The strain along [100] under uniaxial stress at which the transverse strain of LaYAl2O6 (Imm2) reaches 0.180 %, within 0.030 %, was determined by calculations with PBEsol in VASP. Calculations are restricted to the settings -1.6, -0.8, +0.8 and +1.6 %, and no others can be run.

At +0.8 %, the first run gave −0.170 %. So far the value is too low. The next setting, −1.6 %, was picked on the side indicated by the fact that a crystal that is stretched in one direction usually shrinks across it, and it gave 0.359 %. A straight line through the last two runs reaches the target at about −0.79 %. The nearest available setting, −0.8 %, was run next and gave 0.177 %. The target of 0.180 % is met within the tolerance, so no further runs were needed.